Goal: a mean nearest-neighbour distance of 1.902 Å for NaLiI6O16 (P-4), within 0.001 Å, by adjusting the pressure. Calculations: PBE, the unnamed code. I have 0, 2.5, 5 and 10 GPa to choose from when setting up runs, and nothing in between.

I started at 0 GPa, which gives 1.893 Å.

The next run uses 2.5 GPa and gives 1.895 Å. I chose it because the first run, made at the extreme setting, gave a result that was too low, so only settings on one side were left.

From a linear estimate over the last two runs, the target should be near 11.2 GPa. The nearest setting I can use is 10 GPa: 1.902 Å.

The target of 1.902 Å is met within the tolerance, and the search stops.